Target: maximum zone-centre phonon frequency without LO shift of 603 cm⁻¹, tolerance 20 cm⁻¹, among 11 crystals that contain bromine. Maximum zone-centre phonon frequency without LO shift is computed per candidate, using PBE+D3(BJ) in VASP 6.6.1. For each candidate, mean nearest-neighbour distance is already known from earlier calculations:

```
candidate	mean nearest-neighbour distance (Å)
BeBr2 (Ibam)	2.189
CuHgBr2 (P-4m2)	2.833
BeBrCl (Pbam)	2.081
PdBr2 (C2/c)	2.453
TiPbBr6 (R3)	2.581
SbBrO (Pnma)	2.338
LiInBr4 (Cmmm)	2.665
MgZnBr4 (C2/m)	2.639
ZrAsBr (P3m1)	2.686
LiBiBr4 (C2/m)	2.780
CdHgI2Br2 (Pmm2)	2.720
```

Earlier results on crystals that contain bromine show a trend: where mean nearest-neighbour distance is larger, maximum zone-centre phonon frequency without LO shift is mostly lower. Candidates are chosen with this in mind.

The first crystal calculated is PdBr2, with a maximum zone-centre phonon frequency without LO shift of 260 cm⁻¹. Result too low. Next candidate BeBrCl, mean nearest-neighbour distance 2.081 Å, smaller than before. Result 654 cm⁻¹. Line through the last two results: mean nearest-neighbour distance ≈ 2.129 Å. Nearest candidate left is BeBr2 at 2.189 Å. It gives 590 cm⁻¹. Match found after three runs: this is the crystal that was sought.